**Search over the strain along [100] under uniaxial stress for a desired maximum zone-centre phonon frequency without LO shift of MgZnO2 (Pmc2_1)**

We want to find the strain along [100] under uniaxial stress at which MgZnO2 (Pmc2_1) has a maximum zone-centre phonon frequency without LO shift of 644.23 cm⁻¹, allowing a tolerance of 0.50 cm⁻¹. The calculations use rigid-ion Morse in LAMMPS 22 Jul 2025. Only the settings -2, -1, 0, +1 and +2 % were available for the runs.

The first run, at 0 %, gives 641.31 cm⁻¹.

This is too low, and a single run does not show which way to go. A second run at -2 % gives 647.23 cm⁻¹.

From a straight line through the latest two values, the target falls at roughly -1.0 %. Running the nearest setting, -1 %, gives 644.17 cm⁻¹.

Since this matches the target of 644.23 cm⁻¹ within the tolerance, no further runs are needed.